We want the band gap of LaAgSO (P4/nmm) to be 1.45 eV, give or take 0.01 eV. The setting we change is the thickness of a film with (100) faces. Each run is an r2SCAN calculation in the unnamed plane-wave code. The calculations can be done at 4.1, 8.2, 12.3 and 16.4 Å. No other settings are available.

First run: at 4.1 Å, we get 1.73 eV. The first run sat at one end of the settings, and the value was too high. There is nowhere to go but the other way. So the next run uses 8.2 Å, which gives 1.58 eV. Good direction, but we need more. At 12.3 Å the result is 1.45 eV. That falls within the tolerance. We are done after three runs.